I looked for the biaxial strain in the (111) plane that brings the density of ZrCu (CsCl type) to 7.819 g/cm³, within 0.010 g/cm³, using PBEsol in Quantum ESPRESSO 7.5. For reference, the setup only allows runs at -2, -1, 0, +1 and +2 %.

The first setting tried is -1 %, which gives 7.752 g/cm³. The current value is too low, and stretching a crystal usually lowers its density. That makes -2 % the sensible next step. It gave 7.816 g/cm³. Good enough, as it's inside the tolerance, and the search ends there.